We seek the share of Zn replaced by Be at which ZnSe (zinc blende) has a lattice parameter a of 5.2735 Å, to within 0.0200 Å, and we use PBEsol in GPAW 26.7.0 to find it. The setting must come from the list 0, 25, 50, 75 and 100 %, as these are the only values at which a run is possible.

We start the search at 0 %, which gives 5.6305 Å. With the first run at the outermost setting and its value too high, all remaining settings lie on a single side. The calculation therefore continues with 25 %, which yields 5.5083 Å.

A straight line through the two latest runs meets the target near 73 %. The closest setting on offer is 75 %. It returns 5.2680 Å. With this value inside the tolerance, the search stops. It takes three runs in all.

The runs discussed so far are summarised in the following table, in chronological order.

<table>
<tr><th>share replaced (%)</th><th>a (Å)</th></tr>
<tr><td>0</td><td>5.6305</td></tr>
<tr><td>25</td><td>5.5083</td></tr>
<tr><td>75</td><td>5.2680</td></tr>
</table>